Exercise: at which biaxial strain in the plane normal to [001] does the pressure of Mg (hcp) reach -0.9 GPa, within 0.1 GPa? We answer this with PBEsol calculations in the unnamed plane-wave code. Consider only -3, -2.5, -2, -1.5, -1, -0.5, +0.5, +1, +1.5, +2, +2.5 and +3 %, since runs at any other setting are not possible here.

We begin at -0.5 % and obtain 0.3 GPa.

With the value too high, the next setting is chosen on the side indicated by the fact that stretching a crystal lowers the pressure in it. This is +2.5 %, and the result is -1.1 GPa.

A linear estimate based on the last two runs gives about +2.07 %. At +2 %, the nearest available setting, the result is -0.9 GPa.

The tolerance is satisfied, and the search is complete.